Which of the crystals that contain tin has the wanted band gap

We want to find, among 13 crystals that contain tin, a crystal whose band gap is 1.97 eV, allowing 0.10 eV. The band gap is calculated for one candidate after another with rVV10 in VASP 6.6.1. For the structures themselves we relied on a previous relaxation with PBEsol. Each candidate's mean atomic mass is known in advance. Here they are.

| candidate | structure | mean atomic mass (u) |
|---|---|---|
| Sn4PbSe5 | I4/mmm | 107.69 |
| Si4GeSnN8 | Pm | 29.70 |
| SnO2 | P6_222 | 50.24 |
| NiAu2Pd3Sn2 | Pmm2 | 126.16 |
| SnTeO5 | Amm2 | 46.62 |
| Cu2SnO4 | spinel | 44.26 |
| Mg4Si2GeSnN8 | P1 | 28.55 |
| Mg2SnO4 | spinel | 33.05 |
| Cs4TiSnCl12 | P4/mmm | 62.42 |
| Ge4SnTe5 | Cm | 104.72 |
| Cu3PtSn4 | P2/m | 107.57 |
| ZnCdSn2O6 | R3 | 51.12 |
| ZrSnTe2S2 | Cc | 88.21 |

For crystals that contain tin, earlier results suggest that where the mean atomic mass is higher, the band gap is mostly smaller. That points us toward the next candidate.

We start with Cu3PtSn4, which gives 0.00 eV. Too low. The next candidate, SnO2, has a lower mean atomic mass of 50.24 u and gives 1.86 eV. A straight line through the last two results puts the target at a mean atomic mass of about 46.85 u. Of the remaining candidates, SnTeO5 comes nearest (46.62 u), and it gives 0.00 eV. The result for SnTeO5 went against the rule of thumb, away from the target. This shows the mean atomic mass is not the whole story, and the search continues. Since the value is too low, we pick a candidate with a lower mean atomic mass. That is Mg4Si2GeSnN8, at 28.55 u, which yields 2.70 eV. Treating the last two results as lying on a straight line, we expect the target near a mean atomic mass of 33.44 u. We take Mg2SnO4, whose mean atomic mass of 33.05 u is closest, and get 2.03 eV. This is the crystal we were looking for, and the search ends here.